Calculations with SevenNet-l3i5 in SevenNet are used to find the biaxial strain in the (10-10) plane at which GaInSbN (R3m) has a density of 5.837 g/cm³, within 0.005 g/cm³. Runs are available only at the following settings: 0, +0.8, +1.6 and +2.4 %.

A first calculation at +0.8 % gives 5.870 g/cm³. The current value is too high. Since stretching a crystal usually lowers its density, the next run uses +1.6 %, which gives 5.839 g/cm³. This value is close enough to the target, and the search stops here.